The ionisation energy of films with (100) faces and the closest match to a target

Which of 14 films with (100) faces has an ionisation energy of 6.416 eV, within 0.090 eV? The ionisation energy is calculated with RPBE in GPAW 26.7.0, one candidate at a time. Structural relaxation preceded these calculations and used PBEsol. Earlier calculations give the band gap of each candidate:

| candidate | crystal structure | film | band gap (eV) |
|---|---|---|---|
| AgIO4(100) | I-42m | 7.8 Å | 0.47 |
| Ga3InO6(100) | – | 12 Å, In at the surface | 2.23 |
| Si2Sn(100) | I4_1/amd | 6.1 Å, H-capped | 0.98 |
| ZnCl2(100) | Pna2_1 | 12.8 Å | 3.31 |
| GaInTe5(100) | I-4 | 15.9 Å | 0.98 |
| Zn4CdSe4S(100) | Imm2 | 8.0 Å | 2.05 |
| TaNO(100) | C2/m | 18.6 Å | 2.09 |
| Al5As2P3(100) | Imm2 | 7.9 Å | 1.35 |
| Al3InO6(100) | – | 12 Å, In at the surface | 3.23 |
| GeSnO4(100) | P-42_1m | 9.2 Å | 1.77 |
| GaIn2P3(100) | Imm2 | 8.1 Å | 1.40 |
| K2PtH4(100) | I4/mmm | 14.2 Å | 2.66 |
| Si5Ge2C3(100) | C2 | 15.3 Å | 0.42 |
| MgTe3(100) | P-42_1m | 3.9 Å | 1.02 |

For films with (100) faces, earlier results link a larger band gap to a higher ionisation energy in most cases. The choice of the next candidate follows this trend.

First comes Si5Ge2C3(100). Its ionisation energy is 4.493 eV. The value is too low. With a larger band gap of 2.09 eV, TaNO(100) is next and gives 6.724 eV. The last two results, joined by a straight line, call for a band gap near 1.86 eV. Among those left, GeSnO4(100) (1.77 eV) is closest. It gives 7.840 eV. This goes against the rule of thumb: the value for GeSnO4(100) lies further from the target. Other factors besides the band gap play a part. Since the value lies above the target, AgIO4(100) is chosen next for its smaller band gap of 0.47 eV. It yields 6.378 eV. The result lies within the tolerance, so this crystal is the one sought. The search took four runs.